### Finding the share of Ni replaced by Pt that gives AlNi3 (Cu3Au type) a chosen mean nearest-neighbour distance

We ask at which share of Ni replaced by Pt the mean nearest-neighbour distance of AlNi3 (Cu3Au type) reaches 2.73 Å, within 0.01 Å, and answer with PBEsol calculations in VASP. The answer has to come from a fixed set of settings, because runs are possible only at 0, 16.7, 50, 83.3 and 100 %.

The first run, at 0 %, gives 2.49 Å. Our first choice is the setting at one end of the range, and the result is too low. Only one side is left to search. We continue with 16.7 %, which gives 2.53 Å. That brings us closer without reaching the target. We go further, to 50 %, which gives 2.60 Å. The last step goes the right way but not far enough, so we move on to 83.3 %. It gives 2.69 Å. The last two runs, joined by a straight line, put the target at about 98 %. We take 100 % as the nearest setting and find 2.74 Å. With this value inside the tolerance, the search is complete after five runs.